Tuning the ionisation energy of ScAlN2 (P4/mmm) by thickness of a film with (110) faces

Which thickness of a film with (110) faces gives ScAlN2 (P4/mmm) an ionisation energy of 3.59 eV, within 0.01 eV? Runs with r2SCAN in VASP are used to find it. Geometries were taken from a PBEsol relaxation done beforehand. Runs are available only at 4.3, 6.4, 8.6 and 10.7 Å.

The first setting is 6.4 Å. It gives 3.71 eV. This is too high. One run does not show which way to go, so a second run is made at 8.6 Å. It gives 3.73 eV. The last step went the wrong way. The next run is at 4.3 Å, on the other side. It gives 3.59 eV. The target of 3.59 eV is reached within the tolerance. The search ends here after three runs.

The runs are summarized in the table below. They appear in the order in which they were carried out.

```
thickness (Å),ionisation energy (eV)
6.4,3.71
8.6,3.73
4.3,3.59
```